The question was at which biaxial strain in the (010) plane the density of Si2GeO6 (C222) reached 2.83 g/cm³, within 0.01 g/cm³. It was answered with PBEsol calculations in Quantum ESPRESSO 7.5. Runs were available for -2, -1, 0, +1 and +2 %, and only for these.

At 0 %, the starting point, the result was 2.85 g/cm³. +2 % was run next and gave 2.81 g/cm³. It lay on the side indicated by physics, since stretching a crystal usually lowers its density and the value so far had been too high. Taking a straight line through the previous two runs, the target lay at about +1.0 %. +1 % was the nearest setting available and gave 2.83 g/cm³. This result, 2.83 g/cm³ at +1 %, met the target, and the search stopped after three runs.